Nb2MoSi6 (C222): finding the biaxial strain in the (001) plane that gives the wanted volume per atom

Our target is a volume per atom of 13.844 Å³ for Nb2MoSi6 (C222), within 0.020 Å³. We vary the biaxial strain in the (001) plane and calculate each setting with PBEsol in VASP 6.6.1. At present the workflow accepts just the settings -2.25, -1.5, -0.75 and 0 %.

We start at 0 % and get 13.992 Å³.
The result so far is too high. Since stretching a crystal usually gives it more volume, the search moves to -1.5 %, which gives 13.674 Å³.
The last two runs define a straight line that meets the target at roughly -0.70 %. We take -0.75 %, the nearest available setting, and obtain 13.832 Å³.
This lies within the tolerance, and the search closes after three runs.